**Which of the crystals of space group P2/m that contain germanium has the desired density**

The aim of this search is to find which of 9 crystals of space group P2/m that contain germanium has a density of 10.54 g/cm³, within 0.20 g/cm³. The density is calculated with PET-OMat-S in UPET for one candidate at a time. The table below lists the candidates together with their mean atomic mass, which is already known.

| candidate | mean atomic mass (u) |
|---|---|
| LaAlAu3Ge | 138.24 |
| Ge2Sn4Te3Se3 | 103.32 |
| Zr4Si3Ge | 65.22 |
| Ge3C | 57.48 |
| Li2CoGeO4 | 26.18 |
| SiGe3 | 61.49 |
| GeBiSbTe4 | 130.54 |
| GeSnSb4Se8 | 93.58 |
| Hf3GeO8 | 61.34 |

Among crystals of space group P2/m that contain germanium, earlier results show that those with a higher mean atomic mass mostly also have a higher density. This trend guided the choice of candidates.

The search begins with Li2CoGeO4, for which the calculation gives 4.77 g/cm³. The value falls short of the target, and the search therefore moves to a higher mean atomic mass. For GeBiSbTe4, with a mean atomic mass of 130.54 u, the result is 6.97 g/cm³. With the result too low, LaAlAu3Ge is chosen next for its higher mean atomic mass of 138.24 u. It gives 11.12 g/cm³. After three runs, the search stops here. The mean atomic mass of the wanted crystal should lie between 130.54 u and 138.24 u, as follows from the results gathered so far and from the rule used to guide the search. No untried candidate has a mean atomic mass in this range, and the nearest value found was 11.12 g/cm³ for LaAlAu3Ge.